Calculations with LDA in VASP 6.6.1 are carried out at several settings of pressure in order to determine where the mean nearest-neighbour distance of ReSeO6 (P6/mmm) reaches 1.854 Å, within 0.001 Å. The set of admissible settings is restricted to 0, 1.5, 3 and 4.5 GPa.

The first run, at 0 GPa, gives 1.857 Å. At this stage the result is too high. It is known that pressure usually brings the atoms closer together. The search therefore moves to 3 GPa, where the calculated value is 1.850 Å. From the last two points, a linear estimate puts the target at roughly 1.3 GPa. Using 1.5 GPa, the nearest available setting, the calculation gives 1.854 Å. This is sufficiently close to 1.854 Å, and the search concludes at this point.

The table below lists each of the runs described above in the sequence in which they were carried out.

```
pressure (GPa),mean nearest-neighbour distance (Å)
0,1.857
3,1.850
1.5,1.854
```